A crystal with an ionisation energy of 6.4 eV within 0.1 eV is sought among 8 single layers. The calculations, performed one candidate at a time, employ SCAN in GPAW 26.7.0. All calculations were performed on structures previously relaxed at the r2SCAN+D3(BJ) level. For each candidate, the band gap has been determined in earlier calculations. These values are collected below.

| candidate | band gap (eV) |
|---|---|
| Sb2TeSe2 | 0.92 |
| Sn3Se2S4 | 1.61 |
| InTe | 1.81 |
| GaTeCl | 2.64 |
| CdCl2 | 4.61 |
| MoS2 | 1.75 |
| WMoTe2S2 | 1.39 |
| GaS | 2.81 |

For single layers, prior data suggest that the band gap and the ionisation energy rise together: a larger band gap mostly coincides with a higher ionisation energy. This relation is used to guide the search.

1. The first candidate is MoS2, with a calculated ionisation energy of 6.2 eV.
2. The value lies below the target. The next candidate, InTe, has a larger band gap of 1.81 eV and gives 5.6 eV.
3. For InTe, the value departed from the target against expectation, so the band gap alone does not determine the outcome. The search proceeds nonetheless. With the result too low, GaS is selected for its larger band gap (2.81 eV). Its calculated value is 6.5 eV.

Its result meets the target of 6.4 eV, so this is the crystal that was looked for.